# Which of the crystals that contain phosphorus has the wanted formation energy

Out of 10 crystals that contain phosphorus, we want one whose formation energy comes to -0.6329 eV/atom, with a tolerance of 0.0300 eV/atom. The formation energy is computed with SevenNet-l3i5 in SevenNet, one candidate after another. Earlier calculations give the volume per atom for each of the candidates, as listed below.

```
candidate	structure	volume per atom (Å³)
Lu2TaPO8	Cm	11.46
AlGa5P3N3	Cm	15.50
Al3GaSb2P2	P-4m2	24.86
MnCoP	Pnma	11.27
BaAsP	P6/mmm	27.76
AlP	zinc blende	20.80
CaCuP	P6_3/mmc	18.59
Al5GaPN5	Cm	12.04
In4SbP3	Amm2	28.93
AlGaIn2P4	Cm	23.53
```

We can use a trend from earlier results here. For crystals that contain phosphorus, those with a larger volume per atom mostly also have a higher formation energy.

The first candidate is CaCuP, and its formation energy comes out as -0.8763 eV/atom. To bring the result up, we choose AlP, whose volume per atom of 20.80 Å³ is larger. Its result is -0.6451 eV/atom. This is the one we were looking for, found after two runs.